**Memo: biaxial strain in the (111) plane needed to reach a target density for MgO (rock salt)**

Target: a density of 3.31 g/cm³ for MgO (rock salt), within 0.01 g/cm³. The setting varied is biaxial strain in the (111) plane, and the density is calculated with RPBE using SIESTA 5.4.2. Only the following settings can be checked: -2.4, -1.2, 0, +1.2 and +2.4 %.

A first calculation at -1.2 % returns 3.39 g/cm³.

At this stage the value is too high. Given that stretching a crystal usually lowers its density, 0 % is the setting to try. It returns 3.32 g/cm³. That is within tolerance of the target, so the search stops here.